## Pressure and the Fermi velocity of FePd (P4/mmm)

For FePd (P4/mmm), the question was at which pressure its Fermi velocity would equal 5.18 ×10⁵ m/s, within 0.01 ×10⁵ m/s. It was answered with r2SCAN calculations run in VASP. Only 0, 2.5, 5, 7.5 and 10 GPa were available as settings for the runs.

At 0 GPa, the first result was 5.03 ×10⁵ m/s. Because the first run had already used an extreme setting and its value was too low, the search could only move in one direction. The next run used 5 GPa, which gave 5.18 ×10⁵ m/s. The target of 5.18 ×10⁵ m/s was reached at 5 GPa, with 5.18 ×10⁵ m/s, after two runs.